### Biaxial strain in the (10-10) plane as a control on the band gap of Cs2Zn2Br3Cl3 (P-6m2)

We ask at which biaxial strain in the (10-10) plane the band gap of Cs2Zn2Br3Cl3 (P-6m2) reaches 3.440 eV, within 0.007 eV, and answer this with PBE calculations in VASP 6.6.1. Calculations are available only at the following settings: -1.2, 0, +1.2 and +2.4 %.

The first run, at 0 %, gives 3.507 eV.

The value is too high, but with only one point the direction is unclear. A run at +1.2 % gives 3.442 eV.

That result is close enough to the target, so no further runs are needed. In total the search took two runs.